Using Quantum ESPRESSO with WC, we vary the biaxial strain in the (001) plane for SiGe (zinc blende) until its band gap comes to 0.388 eV, within 0.010 eV. Runs are possible only at -2.25, -1.5, -0.75 and 0 %, so the answer is limited to these settings.

At 0 %, the first result is 0.474 eV. Run one was made at the edge of the available settings. Its value was too high, which leaves settings on one side only. Setting −0.75 % comes next and gives 0.388 eV. This is within the tolerance, so the search stops here.